**Which biaxial strain in the (0001) plane gives GaS (P6_3/mmc) the mean nearest-neighbour distance I wanted**

At what biaxial strain in the (0001) plane does GaS (P6_3/mmc) reach a mean nearest-neighbour distance of 2.375 Å, within 0.002 Å? I worked it out with PBE+D3 calculations in GPAW. Runs are only possible at 0, +1.5, +3 and +4.5 %, so I'll stick to those.

First I tried 0 %. That gives 2.360 Å. The result so far is too low, and stretching a crystal usually moves its atoms apart. That points to +3 %, and the run there gave 2.391 Å. Fitting a straight line to the last two points puts the target near +1.5 %, so I ran the closest available setting, +1.5 %, and got 2.376 Å. That meets the target within the tolerance, after three runs.